Question: which of 10 crystals that contain cadmium reaches an effective electron mass of 0.39 mₑ, within 0.01 mₑ? Candidates are taken one by one and calculated with WC in GPAW 26.7.0. All structures used here come from an earlier relaxation with r2SCAN. From previous calculations, the band gaps of the candidates are:

| candidate | band gap (eV) |
|---|---|
| Al3GaCd2S8 (C2) | 2.452 |
| Cd2Pb2Te3Se (P3m1) | 1.110 |
| Ga2CdS4 (I-4) | 2.122 |
| K2CdCl4 (I4/mmm) | 3.134 |
| Tl2CdCl4 (I4/mmm) | 2.695 |
| Al2CdS4 (I-4) | 2.665 |
| Cd4CCl4 (I4/mmm) | 0.394 |
| Cd4Te3Se (Pmm2) | 0.410 |
| CdP2 (I4_122) | 0.648 |
| AlGaCdS4 (I-4) | 2.319 |

For crystals that contain cadmium, earlier results suggest that band gap and effective electron mass rise together: a larger band gap usually means a larger effective electron mass. This is how the candidates are chosen.

For Cd4Te3Se, the first candidate, the result is 0.04 mₑ. That is below the target, so the next candidate has a larger band gap: K2CdCl4, at 3.134 eV. It gives 0.51 mₑ. Through the last two results a straight line suggests a band gap near 2.439 eV. Al3GaCd2S8, at 2.452 eV, is the nearest of the remaining candidates and gives 0.25 mₑ. A linear estimate through the last two points gives a band gap of about 2.819 eV. The remaining crystal closest to that is Tl2CdCl4, at 2.695 eV. It comes out at 0.39 mₑ. The result is within the tolerance. This is the crystal we were searching for.